**Crystals of space group Cm: selection by minimum direct gap**

Calculations with r2SCAN in VASP are made for one candidate at a time to find which of 17 crystals of space group Cm has a minimum direct gap of 1.986 eV to within 0.040 eV. All structures were first relaxed with r2SCAN+D3(BJ) and then used as input.

The known mean atomic mass of each candidate is listed below.

\begin{tabular}{lr}
\hline
candidate & mean atomic mass (u) \\
\hline
GeSnBi4Te8 & 146.29 \\
GaSb3Te2Se4 & 100.61 \\
AlB4P2N3 & 17.42 \\
PtSn2Se5S & 95.49 \\
BiSbS3 & 85.38 \\
ZrHfSe2S2 & 81.96 \\
In6Se5S & 92.99 \\
Sn2SeS3 & 68.76 \\
Mo3TeSe5 & 90.03 \\
Bi2Te2S & 141.04 \\
W2Se3S & 106.11 \\
WMoSe2S2 & 83.64 \\
Sb2Te2S & 106.16 \\
WMoTeS3 & 83.93 \\
In4TeSe2S & 97.11 \\
MgSn5O6 & 59.49 \\
W4TeSe6S & 114.07 \\
\hline
\end{tabular}

Earlier results for crystals of space group Cm show that those with a higher mean atomic mass mostly have a smaller minimum direct gap. This guides the choice of candidates.

The search begins with Mo3TeSe5, for which the result is 1.461 eV.

The value falls short of the target. Next is MgSn5O6, which has a lower mean atomic mass (59.49 u). Result: 1.506 eV.

Since the result is below target, AlB4P2N3 is chosen for its lower mean atomic mass of 17.42 u. It gives 1.958 eV.

The search ends here with this crystal. Total: three runs.